The goal is a band gap of 1.183 eV for Al5AsP4 (Imm2), within 0.020 eV. We vary the strain along [100] under uniaxial stress and calculate each setting with PBEsol in VASP. We can run the calculations only at -3, -2, -1 and 0 %.

Starting at 0 %, we obtain 1.286 eV. Our first run sits at an extreme setting, and its value comes out too high. Only settings on one side remain, so we try -1 % next, which gives 1.186 eV. With this result inside the tolerance, the search is complete.